## Matching an elastic constant C13 specification within crystals of space group R3m

This memo reports a search among 13 crystals of space group R3m for one with an elastic constant C13 of 33.9 GPa, to within 4.0 GPa. Candidates are calculated one after another with PBE using VASP 6.6.1. From earlier calculations, the volume per atom of each candidate is:

```
candidate	volume per atom (Å³)
Ga4SbAsP2	23.76
Mg2ZnHgTe4	33.79
LiYTe2	37.53
SiPbC2	14.37
Si3Ge	21.15
TiMoN	12.31
GaAlSb2	30.14
Mg2AsI	33.13
NaAsSeS	22.07
Zr2NiPtSn2	20.73
Al5SbAs3P	24.23
WSiC2	11.78
Al3GaSb3As	28.46
```

Within crystals of space group R3m, the volume per atom and the elastic constant C13 have tended to move in opposite directions: those with a larger volume per atom mostly have a lower elastic constant C13. This informs the choice. Run 1: Mg2AsI, with 5.1 GPa. The value is below target. A smaller volume per atom should help, so Al3GaSb3As (volume per atom 28.46 Å³) was run next and gives 25.6 GPa. Drawing a straight line through the last two points places the target near a volume per atom of 26.57 Å³. Al5SbAs3P (24.23 Å³) is nearest among those left and gives 32.5 GPa. That matches the target of 33.9 GPa, and the search ends after three runs.